The aim is to find the biaxial strain in the (001) plane at which LaInO3 (Pnma) has a density of 7.189 g/cm³, to within 0.010 g/cm³. Calculations use r2SCAN in VASP 6.6.1. Calculations can be done at -1.2, 0, +1.2 and +2.4 % only, which sets the resolution of the answer.

A first run at 0 % yields 7.103 g/cm³. Setting -1.2 % is tried next and gives 7.190 g/cm³. The choice follows from the last result being too low, since stretching a crystal usually lowers its density. That meets the target of 7.189 g/cm³ within the tolerance. The search ends after two runs.